**Matching of a target ionisation energy within a set of films with (110) faces**

Which of 11 films with (110) faces has an ionisation energy of 5.79 eV, to within 0.09 eV, is determined by calculating one candidate after another with PBE in GPAW. The crystal structures were relaxed beforehand with PBEsol. The candidates are listed below together with their band gap, taken from earlier calculations.

```
candidate      crystal structure    film  band gap (eV)
AlP(110)             zinc blende   7.7 Å           1.43
PbTe(110)              rock salt  13.7 Å           0.81
BC2N(110)                 P222_1  10.2 Å           0.33
PbS(110)               rock salt   8.3 Å           1.28
SnS2(110)                  I-42d  12.2 Å           1.52
Sn7Se5S2(110)               C2/m   8.1 Å           0.66
CuCl(110)            zinc blende   9.4 Å           1.06
CaSO4(110)                 F-43m   9.0 Å           4.04
GaN(110)             zinc blende   7.9 Å           1.60
BeO(110)                P4_2/mnm   8.2 Å           5.86
In2Ge2O7(110)               C2/m  15.7 Å           1.62
```

For films with (110) faces, a larger band gap has been found in earlier results to go mostly with a higher ionisation energy, and the selection was guided accordingly. The search is started with Sn7Se5S2(110), which gives 4.72 eV. A crystal with a larger band gap is required because the result lies below the target. In2Ge2O7(110), with a band gap of 1.62 eV, is calculated next and gives 7.24 eV. The straight line through the latest two results reaches the target near a band gap of 1.07 eV. CuCl(110), whose band gap of 1.06 eV is the closest of the remaining candidates, is calculated next and gives 4.63 eV. Assuming a linear relation between the last two points, the target corresponds to a band gap of roughly 1.31 eV. Among the candidates left, PbS(110) is closest at 1.28 eV, and it yields 4.44 eV. For PbS(110), the deviation from the target increased rather than decreased, indicating that the band gap does not fully account for the result. The search proceeds nonetheless. As the value falls short of the target, a candidate with a larger band gap is chosen, namely GaN(110) (1.60 eV), which yields 5.76 eV. As this value lies within the tolerance of the target, the search among the crystals was concluded with this candidate.